# BAs (zinc blende): matching a target energy above the undeformed crystal by adjusting the shear strain ε_xy

This search asks which shear strain ε_xy gives BAs (zinc blende) an energy above the undeformed crystal of 7.7 meV/atom, within 0.5 meV/atom. The calculations are done with LDA in the unnamed code. Runs can be done at +0.29, +0.57, +0.86, +1.14, +1.43, +1.71 and +2 %, but not at any setting in between or beyond.

The first run, at +0.57 %, gives 0.8 meV/atom.
So far the value is too low. Since the energy rises as the crystal is deformed further, the next setting to try is +0.86 %, which gives 1.9 meV/atom.
Still short of the target in the same direction, we continue to +1.14 %, which gives 3.4 meV/atom.
The last step went the right way but not far enough, so the next run is at +1.43 %, further on. It gives 5.3 meV/atom.
The change helped, just not enough, so we push on to +1.71 %. The result there is 7.6 meV/atom.
That is close enough to the target of 7.7 meV/atom, so the search ends after five runs.